Target: a volume per atom of 10.92 Å³ ± 0.02 Å³ for TaNb4CN4 (Amm2). Setting varied: pressure. Method: rev-vdW-DF2, run in CP2K 2026.2. Only the settings 0, 4, 8 and 12 GPa are available for runs.

At 12 GPa the first run gives 10.67 Å³. The result so far is too low. As pressure lowers the volume per atom, the search moves to 8 GPa, which yields 10.79 Å³. By a straight line through the last two points, the target lies at about 3.7 GPa. 4 GPa is nearest and gives 10.92 Å³. That is within the tolerance. The search stops here, after three runs.